Dependence of the maximum zone-centre phonon frequency without LO shift of Cs2TiCl6 (Fm-3m) on the pressure and search for a target value

The aim is to identify the pressure for which the maximum zone-centre phonon frequency without LO shift of Cs2TiCl6 (Fm-3m) equals 338.9 cm⁻¹ to within 1.0 cm⁻¹. This is addressed by calculations with Quantum ESPRESSO at the PBEsol level. The set of settings for which runs are possible is limited to 0, 1.5, 3, 4.5 and 6 GPa.

A first run at 0 GPa gives 325.4 cm⁻¹. A value that was too low was obtained at the extreme setting used first, so that only one side of the range was left to be searched. The calculation with 3 GPa gave 338.4 cm⁻¹. This result meets the target within the tolerance. The search was accordingly concluded, two runs having been made in all.